### Solution: choosing the biaxial strain in the (11-20) plane that gives HgS (P3_221) its wanted band gap

Problem: at which biaxial strain in the (11-20) plane does the band gap of HgS (P3_221) reach 1.94 eV, within 0.01 eV? Calculations with r2SCAN+rVV10 in VASP answer this. All structures come from an earlier relaxation with HSE06+D3, a different method. Only the following settings are available: -1.5, -0.75, 0, +0.75 and +1.5 %.

To begin, 0 % is tried, giving 1.92 eV.

Too low so far. A second run at +0.75 %, needed to see the direction, gives 1.94 eV. At +0.75 % the result is 1.94 eV, which meets the target of 1.94 eV. That took two runs in all.